Which of 10 crystals that contain molybdenum has a longitudinal speed of sound of 5.0 km/s, within 0.1 km/s? We calculate longitudinal speed of sound for one candidate at a time, at the PET-MAD-S 1.6 level with UPET 0.3.1. For each candidate, the mean nearest-neighbour distance from earlier calculations is shown below.

| candidate | structure | mean nearest-neighbour distance (Å) |
|---|---|---|
| Na2TiMoO6 | P4/mmm | 2.024 |
| W2MoSi5Ge | Cm | 2.583 |
| WMo2N3 | Cm | 2.167 |
| W3MoSi8 | Immm | 2.587 |
| NbMoCN | R3m | 2.155 |
| Pd3Mo | I4/mmm | 2.726 |
| ZrMo3N4 | P-6m2 | 2.196 |
| WMoSi4 | Cmmm | 2.578 |
| VMo3 | Immm | 2.691 |
| Ta2WMo3 | Amm2 | 2.726 |

For crystals that contain molybdenum, earlier results show that a larger mean nearest-neighbour distance mostly goes with a lower longitudinal speed of sound. This trend guides the choice of the next candidate.

The calculation for WMo2N3 comes first and returns 6.8 km/s.

A larger mean nearest-neighbour distance is needed, and W2MoSi5Ge (2.583 Å) is calculated next, returning 6.7 km/s.

Next is Pd3Mo, whose mean nearest-neighbour distance of 2.726 Å is larger. Its result is 5.0 km/s.

The result matches the target of 5.0 km/s, so this crystal is the one sought.